The question was which share of Sr replaced by Ca brings the volume per atom of SrO (rock salt) to 13.92 Å³, give or take 0.20 Å³. I answered it with LDA runs in SIESTA 5.4.2. We can only run it at 0, 25, 50, 75 and 100 %.

I started at 50 %. That gave 14.86 Å³. That is too high. One run doesn't tell which way to go, so I ran a second one at 25 %. It gave 15.61 Å³.

Drawing a straight line through the last two points gives about 81 %. The closest I could run was 75 %, which gave 14.02 Å³. This lies within the tolerance of the target. The search took three runs.

This table sums up the runs above, in order.

| share replaced (%) | volume per atom (Å³) |
|---|---|
| 50 | 14.86 |
| 25 | 15.61 |
| 75 | 14.02 |